Screening of crystals of three elements for a target value of minimum direct gap

For 14 crystals of three elements, the task is to find one whose minimum direct gap equals 1.963 eV within 0.100 eV, by calculating the minimum direct gap of single candidates in Quantum ESPRESSO with WC. The crystal structures used here had previously been relaxed with PBEsol.

The table below lists the candidates together with their mean atomic mass, which is available beforehand.

| candidate | structure | mean atomic mass (u) |
|---|---|---|
| LiBiO3 | R-3c | 52.8 |
| KZnSb | P6_3mc | 75.4 |
| Al3GaO6 | R-3 | 24.7 |
| Sc5GaN6 | P-3m1 | 31.5 |
| Ag3AsS3 | R3c | 70.7 |
| SrAs2O6 | P-31m | 37.1 |
| TaSbO4 | Pmn2_1 | 61.1 |
| MgTiO3 | cubic perovskite | 24.0 |
| Sc5InN6 | P-3m1 | 35.3 |
| CaLa2S4 | I-42d | 63.7 |
| Al2InN3 | Immm | 35.1 |
| LiNbO3 | R-3 | 29.6 |
| Al2SbP | R3m | 51.7 |
| LiAg3O2 | Ibam | 60.4 |

Earlier results for crystals of three elements show that those with a higher mean atomic mass mostly have a smaller minimum direct gap. This is used to guide the choice of candidates.

TaSbO4 was calculated first and yielded 2.159 eV.

Since the value was above the target, CaLa2S4 was tried next, with a higher mean atomic mass of 63.7 u. The result was 2.022 eV.

A suitable crystal has been found in CaLa2S4, with 2.022 eV, after two runs in total.